Which of these 12 crystals that contain mercury comes to a shear modulus of 16 GPa within 1 GPa? Candidates are taken one at a time, with Stillinger-Weber calculations in LAMMPS 22 Jul 2025. For each candidate, the volume per atom from previous calculations is listed below.

```
candidate            volume per atom (Å³)
Zn3HgTeSe3 (Cm)                    25.440
Zn3Hg2SeS4 (Imm2)                  22.402
Zn3HgTe3Se (Cm)                    28.161
CdHg5S6 (P31m)                     25.083
HgTe (zinc blende)                 33.698
ZnCd2HgSe2S2 (P3m1)                25.084
ZnHg5Te3Se3 (Cm)                   29.898
Zn2Hg3Se2S3 (Cm)                   23.999
CdHg4S5 (I-4m2)                    25.071
ZnCd2HgSe2S2 (Aem2)                25.014
ZnHg4Te4Se (R3m)                   31.397
CdHg2Te2Se (Imm2)                  31.732
```

Previous results suggest that, for crystals that contain mercury, the shear modulus is mostly lower where the volume per atom is larger. Candidates are picked with this in mind.

First up is CdHg5S6, which gives 27 GPa.

That is too high, so a crystal with a larger volume per atom is next: ZnHg4Te4Se, whose volume per atom is 31.397 Å³. It gives 16 GPa.

This crystal is the one sought, and the search ends.